Finding the strain along [010] under uniaxial stress that gives Ga2O3 (C2/m) a target minimum direct gap

For Ga2O3 (C2/m), I searched for the strain along [010] under uniaxial stress that brings the minimum direct gap to 1.897 eV ± 0.007 eV. All runs used LDA in GPAW. Before these calculations, I relaxed all structures with PBE. Only the settings -1, 0, +1 and +2 % are open to me for calculations.

I started at +2 % and obtained 1.803 eV. Because the first result was too low at the extreme setting, only one side of the range is left to search. I took +1 % next and obtained 1.851 eV. The linear estimate from the two latest runs is 0.0 %. Taking the nearest setting, 0 %, I obtained 1.897 eV. The result lies within the tolerance of the target, so no further runs are needed.